### The search for a given surface energy among films with (11-20) faces

Calculations with PET-OMAD-S in UPET are used to find, among 9 films with (11-20) faces, a crystal with a surface energy of 2.1 J/m², within 0.1 J/m². The candidates are treated one at a time. The following table lists the mean nearest-neighbour distance of the candidates, taken from earlier calculations.

| candidate | crystal structure | film | mean nearest-neighbour distance (Å) |
|---|---|---|---|
| Si3C(11-20) | P3m1 | 5.1 Å | 1.9733 |
| ZnAl3C3(11-20) | R3m | 6.8 Å | 1.9558 |
| CuSiAsS(11-20) | R3m | 3.8 Å | 2.1845 |
| Zn3CuAg(11-20) | P3m1 | 8.5 Å | 2.4884 |
| WSiC2(11-20) | P3m1 | 9.3 Å | 1.8937 |
| Zn4CdTe5(11-20) | R3m | 8.7 Å | 2.6100 |
| Al3Ir(11-20) | P6_3/mmc | 6.4 Å | 2.4842 |
| KBiS2(11-20) | R-3m | 6.2 Å | 2.8471 |
| Ca2SbCl(11-20) | P3m1 | 9.2 Å | 2.7960 |

Earlier results for films with (11-20) faces show that those with a larger mean nearest-neighbour distance mostly have a lower surface energy. This tendency guides the choice of candidates here. The search begins with Al3Ir(11-20), for which the calculation gives 1.4 J/m². This value is too low, so a crystal with a smaller mean nearest-neighbour distance is considered next: CuSiAsS(11-20), whose mean nearest-neighbour distance is 2.1845 Å. It gives 0.5 J/m². With CuSiAsS(11-20), the result diverged from the target in spite of the rule of thumb, which suggests that more than the mean nearest-neighbour distance is involved. To raise the result, a candidate with a smaller mean nearest-neighbour distance is selected, namely WSiC2(11-20) (1.8937 Å). It yields 2.1 J/m². WSiC2(11-20) meets the target with 2.1 J/m², after three runs.